The task: find the biaxial strain in the (100) plane that gives BaSrRu2O6 (Amm2) a mean nearest-neighbour distance of 2.1325 Å, within 0.0006 Å. We use PBE in Quantum ESPRESSO 7.5. The available runs use -1.5, -0.75, 0, +0.75 and +1.5 %, and nothing lies in between.

The first run, at +0.75 %, gives 2.1358 Å. At this point the value is too high. The next run uses -0.75 %, because stretching a crystal usually moves its atoms apart, and it gives 2.1295 Å.

A straight line through the last two runs reaches the target at about -0.04 %. The nearest available setting is 0 %, and it gives 2.1328 Å. The run at 0 % gives 2.1328 Å, which meets the target of 2.1325 Å. The search takes three runs.